## Finding the strain along [11-20] under uniaxial stress that gives Fe (hcp) its target uniaxial stress

At which strain along [11-20] under uniaxial stress does the uniaxial stress of Fe (hcp) hit -16.092 GPa, within 1.000 GPa? We find out by running PET-OMAD-S calculations in UPET. Keep in mind that the calculations can only be done at -3, -1.5, +1.5 and +3 %.

At -1.5 %, the first result is -7.648 GPa. So far the result is too high. We know that more stretching needs more tensile stress, so that points to -3 % as the next setting. It gives -16.239 GPa.

That result is within the tolerance, which wraps up the search after two runs. An interpolation between the runs gives about -2.97 % as the setting for exactly -16.092 GPa.